### Screening crystals that contain nitrogen for a chosen minimum direct gap

Among 13 crystals that contain nitrogen, I searched for one with a minimum direct gap within 0.090 eV of 3.069 eV, calculating the candidates one at a time with vdW-DF-cx in SIESTA. The crystal structures come from an earlier relaxation with PBEsol.

For all candidates, the mean atomic mass was known beforehand. It is listed here.

```
candidate   structure  mean atomic mass (u)
YScGaN3            Cm                 40.93
B2PN              R3m                 16.65
Mg2SiSnN4         I-4                 31.43
ZrSi5N8           I-4                 24.55
Al4GaInN6          Cm                 31.38
AlGaIn2N4          Cm                 47.80
Al4GaB7N12       P3m1                 17.56
GaN          wurtzite                 41.87
Sc3InN4          R-3m                 38.21
AlBN2             R3m                 16.45
ScGaN2           R-3m                 35.67
YSc4InN6           Cm                 38.97
ScInN2           C2/m                 46.95
```

I relied on a trend seen in earlier results for crystals that contain nitrogen: where the mean atomic mass is higher, the minimum direct gap mostly falls.

I started with ScInN2, which gives 1.455 eV.

That is too low, so I turned next to a crystal with a lower mean atomic mass: Al4GaInN6, whose mean atomic mass is 31.38 u. It gives 2.583 eV.

A straight line through the last two results puts the target at a mean atomic mass of about 24.67 u. Of the remaining candidates, ZrSi5N8 comes closest (24.55 u), and it gives 3.325 eV.

Outcome of the search: no crystal found. Judging from the results and the rule I followed, the mean atomic mass of the wanted crystal should lie between 24.55 u and 31.38 u, yet no remaining candidate has a value there. Closest result: ZrSi5N8, 3.325 eV.